Search over strain along [010] under uniaxial stress for a target maximum atomic spin moment of Fe5Co2Ni3 (P2/m)

It is to be determined at which strain along [010] under uniaxial stress the maximum atomic spin moment of Fe5Co2Ni3 (P2/m) is 2.58 μB, with a tolerance of 0.01 μB. PBE calculations in FLEUR MaX-R8.1 are used for this. Before the values were calculated, the structures were relaxed with PBEsol. Calculations can be carried out only at the following settings: -2, -1, 0, +1 and +2 %.

A first run was made at +2 %, giving 2.60 μB.

Since the first run, at an extreme setting, gave a value that was too high, the settings on one side only are left. The next run is made with +1 %, giving 2.58 μB.

The tolerance is met, so the search is ended here.